This search looks for the biaxial strain in its plane at which the band gap of InBiSb4Te3Se6 (single layer) comes to 0.683 eV, within 0.005 eV. Each run uses PBE in GPAW. Before these calculations, the structures had been relaxed with PBEsol. Only the values 0, +1.2, +2.4 and +4.8 % can be sampled in the calculations.

At 0 %, the first run gives 0.705 eV. Run one used the outermost setting, and the value came out too high. The remaining settings are all on one side. The search moved to +1.2 %. This run gave 0.698 eV. The last two runs, joined by a straight line, point to about +3.8 %. At +4.8 %, the nearest available setting, the result is 0.609 eV. The target lies between the results at +1.2 % and +4.8 %. The next run is at +2.4 %, between the two. It gives 0.681 eV. This is within the tolerance of the target. The search ends here.